# Finding the share of Cu replaced by Ni that gives AlCu3 (Fm-3m) a target density of states near the Fermi level

The question is which share of Cu replaced by Ni brings the density of states near the Fermi level of AlCu3 (Fm-3m) to 0.36 states/eV per atom within 0.03 states/eV per atom. I calculate this with PBE in VASP 6.6.1. The available settings are 0, 16.7, 41.7, 91.7 and 100 %, and I have no runs between them.

The first run, at 41.7 %, gives 0.44 states/eV per atom. Too high so far. Since a single run does not fix the direction, I run at 91.7 % as well and get 0.83 states/eV per atom.

That moved away from the target, so the next run is at 0 %, on the other side, with 0.30 states/eV per atom. The last two runs, joined by a straight line, point to about 10.4 %. I take 16.7 % as the nearest setting and obtain 0.37 states/eV per atom. With this, the search is done. The result is within the tolerance, and it took four runs.